The goal is a mean nearest-neighbour distance of 2.609 Å, within 0.030 Å. The candidates are 15 crystals that contain germanium. We compute them one by one using r2SCAN in the unnamed code. We do know the mean atomic mass of every candidate. The table lists it:

\begin{tabular}{lr}
\hline
candidate & mean atomic mass (u) \\
\hline
HgGeSnO (R3m) & 102.0 \\
ZnAg2GeSe2S2 (Fmm2) & 72.0 \\
WSiGe (Cm) & 94.9 \\
HfTi2GeO8 (Pmm2) & 39.6 \\
Si4Ge3C (P-43m) & 42.8 \\
Mg2SiGeN4 (P2\_1) & 25.7 \\
Si2Ge3Sn (I-4m2) & 65.5 \\
GaRu3Ge2 (P-6m2) & 86.4 \\
TaSiGe4Pb2 (P-42m) & 114.2 \\
CuGe2As3 (Cc) & 72.3 \\
W2Ge3 (I4/mmm) & 117.1 \\
W2MoSi5Ge (Cm) & 75.2 \\
Pt3RuSiGe3 (Pm) & 116.5 \\
Ni2SiGe (P2\_1) & 54.5 \\
Si3GeSn (R3m) & 55.1 \\
\hline
\end{tabular}

For crystals that contain germanium, a higher mean atomic mass mostly goes with a larger mean nearest-neighbour distance. That is what earlier results show. So it guides which candidate we pick.

Take GaRu3Ge2 first. It gives 2.562 Å.

The value is below the target. Next comes a crystal with a higher mean atomic mass: WSiGe, at 94.9 u. Its result is 2.615 Å.

This meets 2.609 Å within the tolerance. So the search has found its crystal.